Question: which share of O replaced by S brings the lattice parameter a of PbO (single layer) to 4.0934 Å, within 0.0400 Å? We use PBE calculations in SIESTA to find out. Pick the setting from this list: 0, 25, 50 and 75 %. Other values cannot be run.

First we calculate at 25 %. This gives 4.3733 Å. Too high. With only one run, the direction is unknown. So we try 75 % next and get 4.9008 Å.

The step made things worse. We switch to 0 %, on the other side. This gives 4.1109 Å. This lies within the tolerance. The search took three runs.